Search for the biaxial strain in the (001) plane that sets the mean nearest-neighbour distance of Ga2AsP (P-4m2)

This section searches for the biaxial strain in the (001) plane that gives Ga2AsP (P-4m2) a mean nearest-neighbour distance of 2.3601 Å, with a tolerance of 0.0010 Å. All runs use PBEsol, as implemented in Quantum ESPRESSO. The available settings are limited to -3, -2, -1 and 0 %.

We start at 0 %, which gives 2.3877 Å. Given that stretching a crystal usually moves its atoms apart and that the present value is too high, the next run uses −1 %. Its result is 2.3785 Å. A linear estimate from the last two runs places the target near −3.0 %. The closest setting that can be run is −3 %, and it gives 2.3603 Å. The target value 2.3601 Å is reached within the tolerance, which ends the search.